### Which of the crystals of space group P-6m2 has the wanted longitudinal speed of sound

Search over 13 crystals of space group P-6m2. Target longitudinal speed of sound: 7.429 km/s within 0.200 km/s. Each candidate is a separate MACE-MPA-0 calculation in MACE. Earlier calculations give the mean nearest-neighbour distance for every candidate. These values are listed here.

| candidate | mean nearest-neighbour distance (Å) |
|---|---|
| ScAlGa2O6 | 1.97 |
| Zr3MoN4 | 2.26 |
| Co5Pd3 | 2.52 |
| Ta3Mn3Sn2 | 2.81 |
| HfTiN2 | 2.21 |
| Zr6AlSiC4 | 2.40 |
| Sc2InCuO4 | 2.03 |
| BaLiBi | 3.15 |
| VRuN2 | 2.08 |
| Ni2GeP | 2.38 |
| TiCo4Ge | 2.39 |
| Al9Ni | 2.72 |
| NiPtRh6 | 2.68 |

Guide for this search: among crystals of space group P-6m2, those with a larger mean nearest-neighbour distance mostly have a lower longitudinal speed of sound. This comes from earlier results.

Starting candidate: Al9Ni, with 5.796 km/s. The value is too low, so the search moves to a smaller mean nearest-neighbour distance. Ni2GeP has 2.38 Å, and its result is 5.261 km/s. Ni2GeP went the wrong way. So the mean nearest-neighbour distance alone does not decide the result. The search continues. To raise the value, a crystal with a smaller mean nearest-neighbour distance is needed. ScAlGa2O6, with 1.97 Å, gives 7.253 km/s. This is the crystal the search was for. The search ends.